**Search for a target formation energy among crystals of three elements**

We sought the crystal among 10 crystals of three elements whose formation energy is -1.18 eV/atom, within 0.08 eV/atom. The formation energy was calculated for one candidate at a time with PBE+D3 in SIESTA.

Earlier calculations provide the volume per atom for every candidate. These values are given in the following table.

| candidate | structure | volume per atom (Å³) |
|---|---|---|
| Ag3AsO3 | R3c | 14.497 |
| Si3SnO8 | P2 | 8.928 |
| LiBiO3 | R-3 | 12.847 |
| MgCd2O3 | Cm | 15.101 |
| Hg5Te4Se | R3m | 34.107 |
| Sn4Se3S5 | Cm | 24.664 |
| H4BrN | P-43m | 10.449 |
| In2AsP | R3m | 27.842 |
| CdSnO3 | R32 | 13.478 |
| LaGaO3 | R-3c | 12.092 |

Among crystals of three elements, a larger volume per atom mostly goes with a higher formation energy, according to earlier results. We use this to guide the search.

The first calculation, for LaGaO3, gave -2.78 eV/atom.

With the result below the target, we turned to In2AsP, whose volume per atom of 27.842 Å³ is larger. It yielded -0.25 eV/atom.

From the last two results, a linear estimate puts the target at a volume per atom of roughly 22.052 Å³. Among those left, Sn4Se3S5 is nearest with 24.664 Å³. It yielded -0.47 eV/atom.

A linear estimate based on the last two results points to a volume per atom of about 14.408 Å³. The next candidate was therefore Ag3AsO3, at 14.497 Å³, which gave -0.51 eV/atom.

To lower the result, the next candidate needed a smaller volume per atom. LiBiO3, with 12.847 Å³, gave -1.20 eV/atom.

It is therefore the crystal that was looked for. The search required five runs.